A crystal with a chosen change in volume per atom among silver-doped crystals

Which of 16 silver-doped crystals has a change in volume per atom of 2.328 %, within 0.100 %? The change in volume per atom is calculated for one candidate at a time with EAM in LAMMPS. For each candidate, the distance to the site's neighbours is already known from previous calculations:

| candidate | crystal structure | defect | mean distance to neighbours (Å) |
|---|---|---|---|
| Co | fcc | Ag-doped, cell of 27 atoms | 2.574 |
| Fe2CoNi2 | I4/mmm | Ag-doped, cell of 25 atoms | 2.603 |
| NiCu | P4/mmm | Ag-doped, cell of 32 atoms | 2.598 |
| ZrNi2 | cubic Laves | Ag-doped, cell of 24 atoms | 2.516 |
| Mg7Ti | P-6m2 | Ag-doped, cell of 24 atoms | 3.086 |
| FeNi4 | I4/m | Ag-doped, cell of 30 atoms | 2.579 |
| TiPt | Pmma | Ag-doped, cell of 32 atoms | 2.866 |
| Pt | fcc | Ag-doped, cell of 27 atoms | 2.785 |
| FePt3 | P4/mmm | Ag-doped, cell of 32 atoms | 2.720 |
| FePd3 | Cu3Au type | Ag-doped, cell of 32 atoms | 2.731 |
| Fe3Ni | Fm-3m | Ag-doped, cell of 32 atoms | 2.551 |
| Cu5Au2Pd | P4/mmm | Ag-doped, cell of 32 atoms | 2.719 |
| MgCu2 | cubic Laves | Ag-doped, cell of 24 atoms | 2.620 |
| AuPt7 | Fm-3m | Ag-doped, cell of 32 atoms | 2.805 |
| TaWMo2 | Heusler | Ag-doped, cell of 32 atoms | 2.791 |
| CuAu4 | R-3m | Ag-doped, cell of 35 atoms | 2.881 |

Previous work on silver-doped crystals shows that their distances to the site's neighbours and changes in volume per atom mostly move in opposite directions, which guides the selection. Starting with Ag-doped Cu5Au2Pd, we obtain a change in volume per atom of 0.233 %. The last value is too low. A smaller distance to the site's neighbours points to Ag-doped ZrNi2, at 2.516 Å, which gives 3.275 %. The last two results, joined by a straight line, reach the target at a distance to the site's neighbours of about 2.579 Å. Next comes Ag-doped FeNi4, the closest left at 2.579 Å, which gives 2.242 %. That settles the search: this crystal is the one wanted.